Calculations with GFN1-xTB, run in tblite, are used here to find the biaxial strain in the (001) plane that brings the mean nearest-neighbour distance of SiGe2Sn (I-42d) to 2.4684 Å within 0.0020 Å. Not every setting is open to calculation. Runs can be carried out at -3, -1.5, 0, +1.5 and +3 % only.

At 0 %, the starting point, the result is 2.4878 Å. It is well established that stretching a crystal usually moves its atoms apart. Given that the current value is too high, -1.5 % is the natural next choice, and it yields 2.4772 Å. The last two points, joined by a straight line, suggest about -2.7 %. Taking the nearest setting, -3 %, the result is 2.4671 Å. That is within the tolerance, so the search ends after three runs.